At which biaxial strain in the (010) plane does the effective electron mass of ZrTi3O8 (Cm) come to 0.74 mₑ, within 0.01 mₑ? Calculations with PBEsol, run in Quantum ESPRESSO, are used to find out. Calculations are available only at 0, +1, +2 and +3 %.

A first run at 0 % yields 0.67 mₑ. With the first result too low at an end of the range, only one side of the settings was left to try. Setting +2 % came next and yielded 0.76 mₑ. Since the target falls between the values at 0 % and +2 %, +1 % is tried next. It gives 0.70 mₑ. No setting meets the tolerance. The target of 0.74 mₑ lies between the results for the neighbouring settings +1 % and +2 %, but neither is close enough. The nearer is +2 %, with 0.76 mₑ, and a straight line between the two results reaches the target at about +1.7 %.

The table below gives every run, in chronological order.

| strain (%) | electron mass (mₑ) |
|---|---|
| 0 | 0.67 |
| 2 | 0.76 |
| 1 | 0.70 |